**The volume per atom of crystals that contain gallium and the search for a match**

Calculations with PBE, run in the unnamed plane-wave code, are used here to find which of 12 crystals that contain gallium has a volume per atom of 21.11 Å³, within a tolerance of 0.50 Å³, testing one candidate at a time. To guide the choice, the table below gives the mean atomic mass of each candidate, which is known in advance.

| candidate | structure | mean atomic mass (u) |
|---|---|---|
| Sc2GaS | P4/mmm | 47.9 |
| Be4Ga2C | P4mm | 26.8 |
| GaAs | Pmmm | 72.3 |
| Ga2BSb3 | P4/mmm | 85.9 |
| Ga2PtS4 | P3m1 | 66.1 |
| GaB5 | P6/mmm | 20.6 |
| GaO5 | P-3m1 | 25.0 |
| ZrGa2S2 | P4mm | 59.0 |
| GaP2 | I4_122 | 43.9 |
| Ga3AsP2 | P6_3mc | 57.7 |
| CdGa2Se4 | I-4 | 81.1 |
| Zn2Ga2O3 | P-6m2 | 45.5 |

Previous results for crystals that contain gallium point to a pattern. Those with a higher mean atomic mass tend to have a larger volume per atom, and this pattern steers the search. We start with Ga2BSb3. Its volume per atom is 24.82 Å³. This is too high, so the next candidate should have a lower mean atomic mass: Ga2PtS4, with 66.1 u. It gives 24.81 Å³. Too high, so we move to a lower mean atomic mass. The choice is Sc2GaS, whose mean atomic mass is 47.9 u, and its result is 25.05 Å³. With Sc2GaS, the value went the wrong way despite the rule of thumb. Clearly the mean atomic mass is not the only factor, and the search continues. To bring the value down toward the target, we take Be4Ga2C, with a lower mean atomic mass of 26.8 u. Its result is 13.46 Å³. Following a straight line through the latest pair of results gives a mean atomic mass of about 40.7 u. At 43.9 u, GaP2 is the closest candidate left, and it gives 20.95 Å³. The target of 21.11 Å³ has now been reached closely enough, and this crystal ends the search after five runs.